## Crystals of space group C2/m: locating a crystal by its minimum direct gap

Calculations with PBEsol in the unnamed plane-wave code, done one candidate at a time, were used to find which of 10 crystals of space group C2/m has a minimum direct gap of 3.88 eV, within 0.10 eV. Earlier calculations give the following formation energies for the candidates:

```
candidate,formation energy (eV/atom)
ScCN,-0.579
Mg2V2O7,-2.592
Mg4ZnO5,-2.490
MgNb2O6,-2.730
Mg2SiGeO6,-2.391
MgV2O6,-2.497
ScInN2,-0.899
MgTa2O6,-2.845
InB2N3,-0.401
Rb2CuAuO2,-0.880
```

For crystals of space group C2/m, previous results show a trend: higher formation energy, mostly smaller minimum direct gap. The choice of candidates follows it.

Starting with InB2N3, the minimum direct gap comes out as 0.15 eV. Too low, so next a crystal with a lower formation energy: MgTa2O6 (-2.845 eV/atom), which gives 4.49 eV. A linear estimate through the last two runs gives about -2.501 eV/atom in formation energy. The closest candidate not yet run is MgV2O6, at -2.497 eV/atom. It gives 2.73 eV. From a straight-line estimate the target should lie at a formation energy of about -2.724 eV/atom. Next is MgNb2O6 (-2.730 eV/atom), giving 3.94 eV. This crystal meets the target within the tolerance. Total: four runs.